The aim is to find which of 11 crystals that contain nitrogen has a band gap of 3.43 eV, within 0.20 eV. The band gap is calculated for one candidate at a time with G0W0@PBE in VASP 6.6.1. Before these calculations, the structures were relaxed with a different method, r2SCAN. For every candidate, the mean atomic mass is known beforehand, as shown below.

| candidate | structure | mean atomic mass (u) |
|---|---|---|
| YAl5N6 | P-3m1 | 25.65 |
| KNO3 | R3m | 20.22 |
| AlBN2 | P3m1 | 16.45 |
| YGa5N6 | P-3m1 | 43.46 |
| Al3Ga2InN6 | P31m | 34.94 |
| B2PN | P-4m2 | 16.65 |
| Al5InN6 | P3m1 | 27.81 |
| AgCNO | R3m | 37.47 |
| TaN | I4_1md | 97.48 |
| YScIn2N4 | P4mm | 52.44 |
| ScInN2 | Pmn2_1 | 46.95 |

For crystals that contain nitrogen, earlier results show that a higher mean atomic mass mostly goes with a smaller band gap, and the choice of candidates followed this trend.

The first calculation, for ScInN2, gives 2.29 eV. This is too low, so a crystal with a lower mean atomic mass is next: Al3Ga2InN6, whose mean atomic mass is 34.94 u. It gives 3.36 eV. This is within the tolerance, and the search ended after two runs with this crystal.